## Biaxial strain in the (001) plane as a means of setting the density of Hf4NbN5 (I4/mmm)

Using UPET 0.3.1 and PET-OMat-S, a series of runs was performed on Hf4NbN5 (I4/mmm) to locate the biaxial strain in the (001) plane at which its density equals 12.0 g/cm³ within 0.1 g/cm³. Calculations are available only at 0, +1.5, +3 and +4.5 %.

A first calculation at 0 % gives a value of 12.6 g/cm³.

So far the value is too high. It is known that stretching a crystal usually lowers its density. The search therefore continues with +1.5 %, and the result is 12.3 g/cm³.

Fitting a straight line to the two most recent points suggests about +3.0 %. The closest setting that can be used is +3 %, where the result is 12.1 g/cm³.

As this lies within the tolerance around the target value, 12.0 g/cm³, the search stops here after three runs.